Question: at which biaxial strain in its plane does the mean nearest-neighbour distance of SnBiSbTe4 (single layer) reach 3.085 Å, within 0.003 Å? Answered by calculations with WC in GPAW 26.7.0. The calculations can be done at -3, -1.5, 0, +1.5 and +3 % and at no other settings.

Starting at -1.5 %, the result is 3.039 Å.

The value is too low. Stretching a crystal usually moves its atoms apart, so the search moves to 0 %, which gives 3.053 Å.

The last two runs, joined by a straight line, put the target near +3.4 %. At +3 %, the nearest setting, the result is 3.084 Å.

That meets the target 3.085 Å within tolerance. Search stopped after three runs.

All runs described above are listed below in the order they were made.

```
strain (%)  mean nearest-neighbour distance (Å)
-1.5                                      3.039
0                                         3.053
3                                         3.084
```